Matching a target mean nearest-neighbour distance within crystals of space group Cm that contain phosphorus

The question is which of 13 crystals of space group Cm that contain phosphorus has a mean nearest-neighbour distance of 2.495 Å, within 0.010 Å. The mean nearest-neighbour distance is calculated with PET-MAD-S 1.6 in UPET 0.3.1, one candidate at a time.

The mean atomic mass is available for all candidates. The table shows it.

<table>
<tr><th>candidate</th><th>mean atomic mass (u)</th></tr>
<tr><td>Ga2AsP</td><td>61.3</td></tr>
<tr><td>AlInBP3</td><td>40.9</td></tr>
<tr><td>Ga6SbAs3P2</td><td>68.9</td></tr>
<tr><td>LiPSe2</td><td>49.0</td></tr>
<tr><td>Ga4As3P</td><td>66.8</td></tr>
<tr><td>Ga5SbAs2P2</td><td>68.2</td></tr>
<tr><td>Nb6AsP5</td><td>65.6</td></tr>
<tr><td>Al2SbAs2P</td><td>59.4</td></tr>
<tr><td>AlGa3P4</td><td>45.0</td></tr>
<tr><td>Al3GaPN3</td><td>28.0</td></tr>
<tr><td>Al2In3Sb2P3</td><td>73.5</td></tr>
<tr><td>AlIn2AsP2</td><td>65.6</td></tr>
<tr><td>Ga3SbAsP</td><td>72.8</td></tr>
</table>

Earlier results cover crystals of space group Cm that contain phosphorus. Within this group, the mean nearest-neighbour distance is mostly larger when the mean atomic mass is higher. This trend guides the next choice.

Run 1: Ga4As3P. Result: 2.410 Å. Since the value is too low, Al2In3Sb2P3 follows. Its mean atomic mass of 73.5 u is higher. The calculation gives 2.491 Å. The condition is fulfilled by this crystal. No further candidates are examined.